At which pressure does the band gap of HfS2 (CdI2 type) reach 0.68 eV, within 0.03 eV? This question is answered by calculations with optB88-vdW in CP2K 2026.2. Each run must use one of the following settings: 0, 2, 4 and 8 GPa.

Starting at 0 GPa, the value comes out as 1.03 eV.

An initial value above the target, obtained at the limit of the range, left settings on only one side to try. Next was 4 GPa: 0.66 eV.

This agrees with the target of 0.68 eV within the tolerance, which concludes the search after two runs.

Exactly 0.68 eV would be expected at about 3.78 GPa, by interpolation between the runs.